# Searching crystals that contain tellurium for a target density

We search 14 crystals that contain tellurium for one with a density of 8.285 g/cm³ within 0.090 g/cm³, calculating the density with r2SCAN in VASP for one candidate at a time. We list the known mean atomic mass of all candidates below.

```json
[
  {"candidate": "Zn4HgTe5", "structure": "I-4", "mean atomic mass (u)": 110.0},
  {"candidate": "GaIn3Te3Se", "structure": "Immm", "mean atomic mass (u)": 109.5},
  {"candidate": "Zn3CdTe2Se2", "structure": "Cmm2", "mean atomic mass (u)": 90.2},
  {"candidate": "Ba2GeTe2Se2", "structure": "P2_1/m", "mean atomic mass (u)": 108.6},
  {"candidate": "Ge6TeSe5", "structure": "C2/m", "mean atomic mass (u)": 79.9},
  {"candidate": "Be4Te3Se", "structure": "P-43m", "mean atomic mass (u)": 62.2},
  {"candidate": "CuAsTe", "structure": "Pnma", "mean atomic mass (u)": 88.7},
  {"candidate": "Al2Ag2TeSe3", "structure": "C2", "mean atomic mass (u)": 79.3},
  {"candidate": "Zn6Cd6TeSe2S9", "structure": "P31m", "mean atomic mass (u)": 68.4},
  {"candidate": "MgPb2TeSe2", "structure": "I4/mmm", "mean atomic mass (u)": 120.7},
  {"candidate": "Cd4Te2SeS", "structure": "Pm", "mean atomic mass (u)": 102.0},
  {"candidate": "HgZnTe2", "structure": "R-3m", "mean atomic mass (u)": 130.3},
  {"candidate": "ZnCdTe2", "structure": "R3m", "mean atomic mass (u)": 108.2},
  {"candidate": "Zn3Cd3Te5S", "structure": "P3m1", "mean atomic mass (u)": 100.3}
]
```

Earlier results for crystals that contain tellurium show that those with a higher mean atomic mass mostly have a higher density, and this trend guides the choice among the candidates.

Starting with Zn3Cd3Te5S, we find a density of 5.521 g/cm³.

The value falls short of the target, and we choose HgZnTe2, whose mean atomic mass is higher at 130.3 u. It gives 8.346 g/cm³.

The result identifies this crystal as the one sought.